This search goes through 11 films with (10-10) faces one at a time, calculating the ionisation energy with PW91 in GPAW, until one reaches 2.950 eV within 0.100 eV. These runs used structures relaxed previously with PBEsol.

The band gap of each candidate is known from earlier calculations:

```
candidate           crystal structure    film  band gap (eV)
Ga5InN6(10-10)                   P31m  14.6 Å           1.57
GaSb(10-10)                  wurtzite  14.9 Å           0.43
BeO(10-10)                   wurtzite  11.7 Å           5.69
Al2Ga3InSb6(10-10)               P31m  19.7 Å           0.64
ZnO(10-10)                   wurtzite   8.4 Å           1.08
InSb(10-10)                  wurtzite  15.9 Å           0.45
LuF3(10-10)                     P-3m1  16.5 Å           6.56
AlIn5N6(10-10)                   P31m  15.6 Å           0.58
NaSrAs(10-10)                   P-62m   6.7 Å           0.30
Al5GaN6(10-10)                   P31m  14.1 Å           3.01
MgO(10-10)                   wurtzite  14.3 Å           2.96
```

For films with (10-10) faces, earlier data show a higher ionisation energy mostly accompanying a larger band gap. That trend informs which candidate comes next.

1. The calculation for LuF3(10-10), the first candidate, gives 8.515 eV.
2. Above target, hence a candidate with a smaller band gap: NaSrAs(10-10), with 0.30 eV, giving 2.948 eV.

This crystal meets the target of 2.950 eV, so no further candidates need checking.